Which of these 14 crystals of three elements reaches an effective electron mass of 0.359 mₑ, within 0.020 mₑ? Candidates are calculated singly with PBEsol in VASP 6.6.1. The geometries come from an earlier relaxation with another method, PBE.

Start from band gap, known for each candidate from earlier calculations.

```
candidate,structure,band gap (eV)
LiAgS,I4/mmm,1.868
CdZnS2,P3m1,1.184
Pb2SO5,C2/m,3.073
Li3SiC2,Imm2,1.057
Tl3IrF6,Fm-3m,1.155
Si3SnS8,C2,2.207
Zn3Te2S,I-4m2,0.890
Ga3In2N5,C2,0.481
Rb5CuSe3,P-62m,0.360
Zr2GeO6,C2,4.455
ZrSiO4,P2,4.878
Cd2SO4,P2/c,1.641
Zn5TeS4,I-4m2,0.835
Ca3Zr2O7,I4/mmm,3.007
```

Guide: in earlier results for crystals of three elements, the effective electron mass is mostly larger where the band gap is larger. We start with Pb2SO5: 0.582 mₑ. The result is above the target, so we move to a smaller band gap and take LiAgS, at 1.868 eV. Result: 0.355 mₑ. This is the one looked for. It agrees with 0.359 mₑ within the tolerance.